Screening films that contain yttrium for their density of states near the Fermi level

The task here is to find, among 9 films that contain yttrium, a crystal whose density of states near the Fermi level is 1.122 states/eV per atom within 0.050 states/eV per atom. Each candidate is calculated in turn with PBE in Quantum ESPRESSO 7.5.

We begin from the mean nearest-neighbour distance of the candidates, taken from earlier calculations and given in the table that follows.

```
candidate	crystal structure	film	mean nearest-neighbour distance (Å)
YAgPb(10-10)	P-62m	19.6 Å	2.998
YCd2(11-20)	P6/mmm	9.9 Å	3.034
YAs(001)	rock salt	14.6 Å	2.876
YCoC2(010)	Amm2	11.3 Å	1.805
YCu(110)	CsCl type	9.8 Å	2.856
YVSi2(110)	Pmc2_1	9.2 Å	2.521
La3Y(0001)	–	9 Å, La at the surface	3.650
YInPb2P2S2(110)	–	12 Å, In at the surface	2.820
Ca2LaY(0001)	–	9 Å, Ca at the surface	3.548
```

Among films that contain yttrium, a larger mean nearest-neighbour distance mostly goes with a higher density of states near the Fermi level, as earlier results show. This tells us which candidates to try first. We begin with YInPb2P2S2(110), whose density of states near the Fermi level comes out at 0.251 states/eV per atom. We are below the target, so a crystal with a larger mean nearest-neighbour distance comes next. For Ca2LaY(0001), with 3.548 Å, the value is 1.489 states/eV per atom. The result lies above the target, and we therefore turn to a crystal with a smaller mean nearest-neighbour distance: YCd2(11-20), whose mean nearest-neighbour distance is 3.034 Å. It gives 1.134 states/eV per atom. Since the result falls within the tolerance, the search ends with this crystal.